I want to find the pressure at which Ir (fcc) has a density of 22.824 g/cm³, within 0.050 g/cm³. For this, I run MEAM calculations in LAMMPS. The set of settings I can compute is fixed to 0, 5, 10 and 20 GPa, and no other setting can be checked.

At 0 GPa, the first calculation yields 22.548 g/cm³. The result so far is too low. Since pressure raises the density, I move to 5 GPa, which gives 22.843 g/cm³.

The result lies within the tolerance. I end the search after two runs. Interpolating the results, exactly 22.824 g/cm³ corresponds to about 4.68 GPa.